To find the biaxial strain in the (0001) plane at which NiPtTe2 (R3m) has a mean nearest-neighbour distance of 2.5129 Å (within 0.0007 Å), I ran a series of LDA calculations with VASP. Only -0.5, 0, +0.5 and +1 % are available as settings for the runs.

A first calculation at 0 % comes out at 2.5173 Å. Because stretching a crystal usually moves its atoms apart, a result that is too high points toward -0.5 %. Running that setting gives 2.5126 Å. That falls within the tolerance, so no further runs are needed. If the value is to be 2.5129 Å exactly, interpolation between the runs gives about -0.468 %.